Our goal is a crystal with a volume per atom of 13.11 Å³, within 0.20 Å³, among 11 crystals of space group I4/mmm that contain platinum. With PBE in the unnamed plane-wave code, we calculate one candidate at a time until we find one.

The mean atomic mass of every candidate is known in advance and is given in the following table.

```
candidate     mean atomic mass (u)
Ni2Pt                       104.16
PtRu2                       132.41
Pt3Rh5                      137.47
Al6CuPt2                     68.40
Co2NiCu11Pt2                 79.11
Be12Pt                       23.33
FePt2                       148.67
Mn2CoNi12Pt                  66.76
Pt3W                        192.27
Pd2Pt                       135.97
Pt2Si                       139.41
```

Earlier results for crystals of space group I4/mmm that contain platinum show that those with a higher mean atomic mass mostly have a larger volume per atom, and we use this to guide the choice of candidates.

1. The calculation for Mn2CoNi12Pt, our first candidate, yields 11.52 Å³.
2. The result lies below the target. Following the rule of thumb, we pick a crystal whose mean atomic mass is higher, namely Ni2Pt (104.16 u), and obtain 12.65 Å³.
3. A straight line through the last two results puts the target at a mean atomic mass of about 119.38 u. Of the candidates left, PtRu2 is closest, at 132.41 u. It gives 14.40 Å³.

At this point the search comes to an end without finding the crystal it was meant to find. What we have learned so far, together with the guiding rule, narrows the expected mean atomic mass to the range from 104.16 u to 132.41 u, but no candidate left untried has a value in that range. Of all the crystals computed, Ni2Pt came closest, with 12.65 Å³.